The task is to find the biaxial strain in the (001) plane at which TiMo (Cmmm) has a mean nearest-neighbour distance of 2.6047 Å, within 0.0010 Å, using LDA calculations in Quantum ESPRESSO. The search is confined to -1.5, -0.75, 0, +0.75 and +1.5 %, as these are the only settings at which runs can be made.

A first calculation is made at 0 %. It returns 2.6082 Å.

Too high, then. To learn which way the value moves, a second calculation at −1.5 % follows, and it yields 2.6249 Å.

The last step went the wrong way, so the next run is on the other side, at +0.75 %. It gives 2.6016 Å.

Here the search comes up empty. Results for the neighbouring settings 0 % and +0.75 % enclose the target of 2.6047 Å, but both miss the tolerance. Closest is +0.75 %, at 2.6016 Å, and a straight line between the two results meets the target near +0.40 %.